The question here is which biaxial strain in the (010) plane sets the minimum direct gap of Si5GeN8 (Pm) to 6.1 eV, within 0.1 eV, and we answer it with GLLB-SC calculations in GPAW 26.7.0. Before these calculations, the crystal structures are relaxed with PBEsol. Calculations are possible at -1.5, 0, +1.5 and +3 % and at no intermediate or further settings.

The search begins at 0 %, where the result is 6.5 eV. Since the result is too high and one run does not fix the direction, a second run follows at -1.5 %. It gives 6.7 eV. A straight line through the two latest results crosses the target near +3.0 %. We therefore calculate at +3 %, the nearest setting, and get 5.5 eV. With the target between the values at 0 % and +3 %, we choose +1.5 % in between and get 6.1 eV. With this value inside the tolerance, no further run is needed.